For a set of 8 crystals of space group Cm that contain nitrogen, the task is to find one with a band gap of 2.84 eV, within 0.10 eV. Candidates are calculated one by one with PBE in VASP.

Earlier calculations provide the volume per atom of each candidate, as listed below.

```json
[
  {"candidate": "Ga3AlN4", "volume per atom (Å³)": 11.5},
  {"candidate": "Sc3Al13N16", "volume per atom (Å³)": 11.3},
  {"candidate": "Al6N", "volume per atom (Å³)": 15.5},
  {"candidate": "Al3B2N5", "volume per atom (Å³)": 12.4},
  {"candidate": "Al8N5", "volume per atom (Å³)": 12.9},
  {"candidate": "Si5N", "volume per atom (Å³)": 16.7},
  {"candidate": "Al8N7", "volume per atom (Å³)": 11.3},
  {"candidate": "Al2BN3", "volume per atom (Å³)": 9.7}
]
```

For crystals of space group Cm that contain nitrogen, earlier results show that a larger volume per atom mostly goes with a smaller band gap, and the choice of candidates followed this trend.

Al6N is calculated first, with a result of 0.00 eV. The result is below the target, so we choose a crystal with a smaller volume per atom, namely Sc3Al13N16 (11.3 Å³). It gives 3.72 eV. The last two results give a linear estimate of about 12.3 Å³ for the volume per atom. Among the candidates left, Al3B2N5 is closest with 12.4 Å³, and its result is 2.75 eV. Al3B2N5 reaches the target with 2.75 eV, and the search stops after three runs.